Using MACE-MPA-0 in MACE 0.3.16, we calculate the elastic constant C11 of 13 crystals of space group P-3m1 that contain tungsten one after the other until one reaches 268 GPa within 20 GPa. Earlier calculations give the mean nearest-neighbour distance of each candidate, as the following table lists.

\begin{tabular}{lr}
\hline
candidate & mean nearest-neighbour distance (Å) \\
\hline
HfWN2 & 2.23 \\
ZrWN2 & 2.22 \\
WMoB4 & 1.94 \\
W2MoO9 & 1.93 \\
WMo2N3 & 2.17 \\
CrW2 & 2.60 \\
Zr3HfW2N6 & 2.24 \\
ReW2O9 & 1.91 \\
HfW3Mo2N6 & 2.19 \\
VWAs2 & 2.50 \\
HfW2MoN4 & 2.20 \\
WMoSb2 & 2.73 \\
WMo3N4 & 2.16 \\
\hline
\end{tabular}

The choice of the next candidate follows a trend seen in earlier results for crystals of space group P-3m1 that contain tungsten: a larger mean nearest-neighbour distance mostly comes with a lower elastic constant C11.

1. We take W2MoO9 first and obtain an elastic constant C11 of 340 GPa.
2. Since the result exceeds the target, the next candidate has a larger mean nearest-neighbour distance. We take WMoB4 (1.94 Å) and find 607 GPa.
3. The rule of thumb fails for WMoB4, whose result lies further from the target. The mean nearest-neighbour distance therefore does not determine everything, and we carry on. Since the result exceeds the target, the next candidate has a larger mean nearest-neighbour distance. We take VWAs2 (2.50 Å) and find 285 GPa.

Here the result agrees with the target of 268 GPa, which identifies this crystal as the one sought.